Biaxial strain in the (001) plane needed to reach a target mean nearest-neighbour distance in Ba2ScTaO6 (P4/mmm)

The task is to find the biaxial strain in the (001) plane at which Ba2ScTaO6 (P4/mmm) has a mean nearest-neighbour distance of 2.1515 Å, to within 0.0020 Å. The calculations use PBE in VASP. The data set covers the settings -3.6, -2.4, -1.2 and 0 % and no others.

A first calculation at −2.4 % yields 2.1633 Å. Because stretching a crystal usually moves its atoms apart, a result that is too high tells us which side to search on. The next run uses −3.6 % and gives 2.1527 Å. Since this lies within the tolerance, the search is finished.